Using the unnamed code and PBE, we look for the biaxial strain in the plane normal to [001] at which the calculated volume per atom of Ni3Sn4 (C2/m) equals 18.09 Å³, allowing a deviation of 0.06 Å³. For this task, the runs have been set up at -1.14, -0.19, 0, +3.03 and +4.04 % and at no other settings.

The first calculation, at 0 %, yields 18.34 Å³. Our current result is too high, and we know that stretching a crystal usually gives it more volume. This tells us which side of the range to search, and the next run, with -1.14 %, gives 18.11 Å³. This meets the target of 18.09 Å³ within the tolerance, and the search is complete.